## Locating a chosen density within crystals of space group Pmm2

This section describes how I searched 12 crystals of space group Pmm2 for a density of 5.22 g/cm³ (within 0.10 g/cm³), computing the density for each candidate in turn with rev-vdW-DF2 in VASP.

Each candidate's mean atomic mass is known in advance, as shown in the table below.

```
candidate   mean atomic mass (u)
GeSn4C3                    72.94
Pb4TeSeS2                 137.44
W3MoTe2Se6                114.71
Nb2MoSnSe8                 86.02
TiMo3Se4S4                 64.99
CdGeCS                     57.28
TaPb2AsO6                  76.63
VWMo2Te8                  120.62
NbReWMoS8                  67.95
Cd4TeSeS2                  90.04
SiGe                       50.36
TaSn2BiO6                  72.33
```

In earlier results for crystals of space group Pmm2, the ones whose mean atomic mass is higher mostly have a density that is higher. This trend, which I apply only within crystals of space group Pmm2, guided the choice.

The first candidate is SiGe, whose density comes out as 3.81 g/cm³. To raise the result, I turned to TaPb2AsO6, which has a higher mean atomic mass of 76.63 u. Its result is 8.70 g/cm³. From a linear estimate based on the last two results, the target corresponds to a mean atomic mass near 57.93 u. The closest remaining candidate is CdGeCS, with 57.28 u. Its result is 5.27 g/cm³. The search therefore ends here, with this crystal as the one sought.